We search for the biaxial strain in its plane that brings the film height of InSe (single layer) to 5.33 Å, allowing 0.01 Å, using CHGNet 0.3.0 in the chgnet package. The setting can take the values -0.5, 0, +0.5 and +1 %, and runs at intermediate settings are not possible.

At 0 %, the first result is 5.39 Å. Too high, but a single run does not tell us the direction. At +1 % the result is 5.32 Å. With 5.32 Å at +1 %, the target of 5.33 Å is met after two runs. An interpolation between the runs puts the exact value of 5.33 Å at about +0.857 %.